The change in volume per atom of In2O3 (Ia-3) as a function of pressure, with a search for a target value

Here I determine, with PBE calculations in VASP, the pressure at which In2O3 (Ia-3) has a change in volume per atom of -2.709 % within 0.400 %. Only the settings 3, 6, 9 and 12 GPa can be calculated here.

I start at 9 GPa, which gives -5.375 %. Too low so far. Since a single run does not fix the direction, I run at 12 GPa as well and get -6.818 %. A linear estimate from the last two runs puts the target near 3.5 GPa, so I run at 3 GPa, the closest available setting. It gives -1.976 %. The results at 3 GPa and 9 GPa bracket the target. At 6 GPa, between the two, I get -3.743 %. None of the available settings gives a result within the tolerance. The target of -2.709 % sits between the values for 3 GPa and 6 GPa, which are neighbours. Of the two, 3 GPa is closer, at -1.976 %. Drawing a straight line between them, I estimate the target at about 4.2 GPa.